The question is at which biaxial strain in the (001) plane the mean nearest-neighbour distance of Hg5Te4Se (Cm) reaches 2.729 Å, within 0.001 Å, and Stillinger-Weber calculations in LAMMPS are used to find it. We can run the calculation at -0.5, 0, +0.5 and +1 % and at no other setting.

The first run, at 0 %, gives 2.734 Å. The value so far is too high, and since stretching a crystal usually moves its atoms apart, the next setting to try is −0.5 %, which gives 2.729 Å. That falls within the tolerance, so no further runs are needed.